Take HfPbSO2 (P4/mmm). Which pressure gives it a minimum direct gap of 1.313 eV, to within 0.009 eV? We'll find out by running LDA in FLEUR MaX-R8.1. Structures first, then these numbers. The structures were relaxed with PBE. We can't pick any setting we like. We can run at 0, 3, 6 and 12 GPa, and only there.

At 0 GPa, the result is 1.412 eV. That's our starting point. The first run used the extreme setting. Its value came out too high. That leaves one direction. We try 6 GPa and get 1.319 eV. This one is within the tolerance. So we are finished. It took two runs.